Matching a required formation energy within crystals of three elements

Target: formation energy of -2.406 eV/atom (tolerance 0.090 eV/atom). Candidates: 10 crystals of three elements. Method: LDA, CP2K, one candidate per run.

The following table lists the known mean atomic mass of each candidate.

| candidate | mean atomic mass (u) |
|---|---|
| Cs2SnCl6 (Fm-3m) | 66.4 |
| Ga5Sb3As2 (Imm2) | 86.4 |
| AlIn2Sb3 (P3m1) | 103.7 |
| In2SbP (P-4m2) | 95.6 |
| Cd2TeSe (P3m1) | 107.8 |
| Al3GaO6 (R-3) | 24.7 |
| Ti2GeC (P6_3/mmc) | 45.1 |
| AlGa4P5 (I-4m2) | 46.1 |
| BiAsTe3 (C2/m) | 133.3 |
| YNiO3 (P6_3/mmc) | 39.1 |

For crystals of three elements, earlier results indicate that the formation energy is mostly higher where the mean atomic mass is higher. Candidates are selected accordingly. Candidate 1: Ga5Sb3As2, result -0.204 eV/atom. Above target. A candidate with a lower mean atomic mass is taken: Al3GaO6, mean atomic mass = 24.7 u, giving -2.983 eV/atom. Linear estimate from the last two results: mean atomic mass ≈ 37.5 u. Nearest remaining candidate: YNiO3 (39.1 u), result -2.405 eV/atom. This crystal is the one that was looked for.